This record addresses the following question: at which pressure does the band gap of RbPbCl3 (cubic perovskite) reach 2.330 eV, within 0.020 eV? The answer is determined by calculations with r2SCAN in GPAW. The search is restricted to the computed settings, namely 0, 0.5, 1 and 2 GPa.

At 0 GPa, the initial calculation yields 2.385 eV. The search began at the end of the range of settings. That result exceeded the target, which leaves settings in only one direction. Accordingly, 0.5 GPa followed, with a result of 2.296 eV. The search ends without a match. Settings 0 GPa and 0.5 GPa are neighbours, and their results bracket 2.330 eV, yet both fall outside the tolerance. Linear interpolation places the target at roughly 0.31 GPa. The nearest result is that of 0.5 GPa, namely 2.296 eV.